## Finding the share of Co replaced by Ni at which CoSi2 (fluorite) reached a chosen linear thermal expansion coefficient at 300 K

This search looked for the share of Co replaced by Ni that gave CoSi2 (fluorite) a linear thermal expansion coefficient at 300 K of 9.29 ×10⁻⁶/K, within 0.09 ×10⁻⁶/K. The linear thermal expansion coefficient at 300 K was calculated with PBEsol, using VASP 6.6.1. The only settings at which runs could be carried out were 0, 25, 50, 75 and 100 %.

I started at 25 %, which gave 8.15 ×10⁻⁶/K.

The value was below the target. Since one run could not show the direction, a second run was made at 75 %, which gave 9.29 ×10⁻⁶/K. Since this lay within the tolerance, no further runs were needed, and two runs had been made in total.